This memo covers a search through 11 films with (110) faces for an electron affinity of 2.44 eV, with a tolerance of 0.10 eV. I run PBE calculations in Quantum ESPRESSO on one candidate at a time.

The candidates and their band gaps, taken from earlier calculations, are listed below.

| candidate | crystal structure | film | band gap (eV) |
|---|---|---|---|
| Pb2ClOF(110) | Cmme | 5.3 Å | 3.00 |
| ZrHfO4(110) | I4_1/a | 7.2 Å | 3.64 |
| AgCl(110) | rock salt | 11.9 Å | 1.08 |
| K2NaCl3(110) | I4/mmm | 6.2 Å | 4.82 |
| SnS(110) | Pnma | 7.6 Å | 1.10 |
| HfSiTe4(110) | Cmc2_1 | 11.4 Å | 0.52 |
| Cs3K2Cl5(110) | P4/mmm | 8.6 Å | 4.13 |
| PbSe(110) | rock salt | 17.6 Å | 0.83 |
| MgZn2O3(110) | – | 10 Å, Mg at the surface | 1.44 |
| GeSnSe2(110) | Cmc2_1 | 12.5 Å | 0.94 |
| HgSe(110) | zinc blende | 8.9 Å | 0.57 |

Earlier results for films with (110) faces show that those with a larger band gap mostly have a smaller electron affinity. This relation guides the choice among the candidates.

The first candidate is HgSe(110), with an electron affinity of 4.78 eV.

Since the result is above the target, I picked a crystal with a larger band gap: ZrHfO4(110), at 3.64 eV. It gives 2.29 eV.

A straight line through the last two points gives a target band gap of roughly 3.46 eV. Among those left, Pb2ClOF(110) is closest at 3.00 eV, and its result is 2.46 eV.

This is the crystal I was looking for, so the search ends here.